The question was which biaxial strain in the (001) plane gave ZrS3 (P2_1/m) a density of 3.863 g/cm³, within 0.010 g/cm³. It was answered with calculations using MACE-MPA-0+D3(BJ) in MACE 0.3.16. Calculations could be carried out only at -2, -1, 0, +1 and +2 %.

The search began at -1 %, which gave 3.807 g/cm³.

At this point the result was too low. It is known that stretching a crystal usually lowers its density. The search therefore moved to -2 %, which gave 3.863 g/cm³. This was within the tolerance of the target, and the search ended after two runs.